This part of the work searches over biaxial strain in the (001) plane for Si5Ge2Sn3 (Cm) until its volume per atom matches 25.7 Å³ to within 0.1 Å³, using PET-OMat-S calculations in UPET. Only 0, +1, +2 and +3 % are open to us as settings for the runs.

First up is the run at 0 %, which gives 25.1 Å³. So far the result is too low. Since stretching a crystal usually gives it more volume, we moved to +1 % next, and that gave 25.4 Å³. From the last two points, a straight line hits the target at roughly +2.0 %. The closest setting on offer is +2 %, with a result of 25.7 Å³. That is within the tolerance, so the search ends here after three runs.